## Selection of a crystal with a target mean nearest-neighbour distance from crystals of space group R3m

A mean nearest-neighbour distance of 2.46 Å, within 0.02 Å, was sought among 11 crystals of space group R3m by calculating one candidate at a time with SevenNet-0 in SevenNet 0.13.0. The following table gives the known mean atomic mass of every candidate.

```
candidate   mean atomic mass (u)
Al3In5P8                    56.4
Si7SnC8                     25.7
Al3InSb2P2                  62.7
TiSn3TeS7                   63.0
Ga5SbAs2P2                  68.2
ScBiO3                      60.4
HfTiCO                      63.6
GaInAs2                     83.6
MgAlInO4                    32.9
MgGa2O4                     32.5
AlAgSeO                     57.5
```

The selection was guided by earlier results for crystals of space group R3m, in which a higher mean atomic mass is mostly accompanied by a larger mean nearest-neighbour distance.

1. A value of 2.19 Å was obtained for the first candidate, HfTiCO.
2. This result is too low, so a candidate with a higher mean atomic mass was taken next: GaInAs2, with a mean atomic mass of 83.6 u. It gave 2.54 Å.
3. The target having been exceeded, Ga5SbAs2P2 was chosen for its lower mean atomic mass of 68.2 u. Its calculation gave 2.44 Å.

At 2.44 Å, the result for Ga5SbAs2P2 meets the target, and the search was concluded after three runs.